The aim is to find, among 9 crystals that contain sodium, a crystal with a maximum zone-centre phonon frequency without LO shift of 508.60 cm⁻¹, to within 6.00 cm⁻¹. Each candidate is calculated in turn with PET-OMAD-S in UPET.

For guidance, here is the mean atomic mass of each candidate, known beforehand.

```
candidate   structure  mean atomic mass (u)
NaCuTe         P4/nmm                 71.38
NaGe3      Cu3Au type                 60.22
Na6BiP          P-6m2                 47.24
NaFeAs         P4/nmm                 51.25
Na3VTe4         P-43m                 78.79
NaRhO2           R-3m                 39.47
Na2Tl          P6/mmm                 83.45
NaInSi         P4/nmm                 55.30
NaHg2          P6/mmm                141.39
```

Earlier results for crystals that contain sodium show that those with a higher mean atomic mass mostly have a lower maximum zone-centre phonon frequency without LO shift. I use this to guide the choice.

The search begins with NaHg2, with a maximum zone-centre phonon frequency without LO shift of 128.31 cm⁻¹. Below the target, so the next candidate should have a lower mean atomic mass. NaRhO2, at 39.47 u, gives 510.74 cm⁻¹. That puts it within the tolerance of the target, so this is the crystal sought, found after two runs.